# Screening crystals that contain tin for a target longitudinal speed of sound

The search covers 13 crystals that contain tin. Sought: a longitudinal speed of sound of 3.8 km/s within 0.1 km/s, calculated with PET-OMat-S in UPET 0.3.1, one candidate per run. Known in advance for all candidates: the mean atomic mass.

```
candidate	mean atomic mass (u)
CdSnAs2 (P-4m2)	95
Mg3Sn2PbSe6 (C2/m)	83
Si3Ge2SnN8 (C2)	33
NiCuAgSn (Pmn2_1)	87
Si3Sn (Cmcm)	51
VSnS4 (Cmmm)	50
CuAg5Sn2 (Pm)	105
WSnS4 (Imma)	72
Si5Sn3 (Amm2)	62
NiCuAgSn (Pmmm)	87
HfPt2SnS8 (C2/m)	79
Cs2SnPbI6 (Pmn2_1)	135
SiSn2O4 (spinel)	47
```

Guide for the search: in crystals that contain tin, earlier results pair a higher mean atomic mass mostly with a lower longitudinal speed of sound. First run on Si5Sn3: 5.1 km/s. A higher mean atomic mass should lower the result. Candidate Mg3Sn2PbSe6 (83 u) gives 4.1 km/s. The result is too high. The next candidate is NiCuAgSn (Pmn2_1), with a higher mean atomic mass of 87 u. It gives 3.8 km/s. That matches the target within tolerance. The search ends with this crystal.